We now ask at which biaxial strain in the (001) plane the in-plane stress of YAl8Fe4 (I4/mmm) reaches 4.658 GPa, to within 0.500 GPa, and we answer this with calculations using PBEsol in VASP 6.6.1. The only settings at which we can run the calculation are -1.6, -0.8, +0.8 and +1.6 %.

The first run, at −0.8 %, gives −2.578 GPa. We know that more stretching needs more tensile stress. With the current value too low, this points us toward +0.8 %, and the run there gives 2.413 GPa. If we draw a straight line through the last two results, it meets the target at roughly +1.52 %. We therefore run at +1.6 %, the closest setting available, and obtain 4.671 GPa. The result therefore lies close enough to the target of 4.658 GPa, and we stop after three runs.